# Finding the strain along [100] under uniaxial stress at which SiGeO4 (Cmmm) reaches a chosen density

The question is at which strain along [100] under uniaxial stress the density of SiGeO4 (Cmmm) reaches 5.33 g/cm³, to within 0.01 g/cm³. We answer it by calculation with PBEsol in VASP 6.6.1. We should keep in mind that runs can only be made at the following settings: -2, -1, 0, +1 and +2 %.

We begin at 0 % and obtain 5.29 g/cm³. The value so far is too low. Since stretching a crystal usually lowers its density, the next setting should lie on the side this indicates, and so we take −1 %, which gives 5.33 g/cm³. The result is close enough to the target of 5.33 g/cm³, and no further runs are needed.